Using MACE 0.3.16 at the MACE-MPA-0 level, we search for the share of Si replaced by Ge that brings the volume per atom of Si (C2/m) to 22.17 Å³ within 0.20 Å³. We considered exclusively the values 0, 37.5, 62.5, 75 and 100 %.

Starting from 0 %, the result is 21.20 Å³.

Here the first setting, taken from one end of the range, gave too low a result. Consequently, the search moves to 62.5 %, which gives 23.14 Å³.

Linear estimation from the last two points suggests about 31 %, so 37.5 % is run next, yielding 22.26 Å³.

The result agrees with the target of 22.17 Å³ within the tolerance, and the search is complete.